Target: a Young's modulus of 39 GPa, within 8 GPa. Candidates: 14 crystals of space group P-6m2. Each is calculated in turn with MACE-MPA-0 in MACE 0.3.16. From earlier calculations, the candidates have the following values of mean nearest-neighbour distance.

| candidate | mean nearest-neighbour distance (Å) |
|---|---|
| Ti4AlAsC2 | 2.2821 |
| Zr3TaC4 | 2.1975 |
| Hf4AlCdC2 | 2.4686 |
| TaV3C4 | 2.0284 |
| CdCu2Sn | 2.6210 |
| Lu2ScGaS6 | 2.5083 |
| Ni2SeS | 2.4274 |
| ZrMoCS | 2.3036 |
| ZrTa8AlC6 | 2.2919 |
| TaNb3C4 | 2.1243 |
| TiWSi2 | 2.6058 |
| Nb2WCN2 | 2.1949 |
| Y2Te2O | 2.7365 |
| AlCu6Rh | 2.5955 |

For crystals of space group P-6m2, earlier results indicate that the Young's modulus is mostly lower where the mean nearest-neighbour distance is larger. The search uses this to decide which candidate to try. Run 1 is TaNb3C4. Its Young's modulus comes out as 210 GPa. The result is above the target. Lu2ScGaS6 has a larger mean nearest-neighbour distance (2.5083 Å) and is tried next. It gives 62 GPa. Linear estimate: a mean nearest-neighbour distance of about 2.5680 Å. Nearest remaining candidate: AlCu6Rh, with 2.5955 Å. Result: 118 GPa. For AlCu6Rh, the value moved the wrong way. The mean nearest-neighbour distance is not the only factor. The search goes on. As the value is too high, I went on to Y2Te2O, whose mean nearest-neighbour distance of 2.7365 Å is larger. The calculation gives 18 GPa. Too low, so the search moves to a smaller mean nearest-neighbour distance. CdCu2Sn has 2.6210 Å and gives 43 GPa. This is the crystal searched for. The search ends.